## Solution: choosing the share of Sc replaced by Al that gives Sc3GaO6 (R3) its wanted mean nearest-neighbour distance

For Sc3GaO6 (R3), find the share of Sc replaced by Al at which the mean nearest-neighbour distance comes to 1.938 Å within 0.007 Å. Each run is a calculation with PBEsol in Quantum ESPRESSO 7.5. Results can be obtained for 0, 33.3, 66.7 and 100 %, and for no other settings.

A first calculation at 0 % yields 2.006 Å. At the outermost setting the value was already too high. The remaining settings therefore all lie on one side, and 66.7 % comes next, giving 1.899 Å. Next comes 33.3 %, the available setting nearest to 42 %, where a straight line through the last two runs reaches the target. It gives 1.937 Å. The search therefore ends here, after three runs, with a result close enough to 1.938 Å.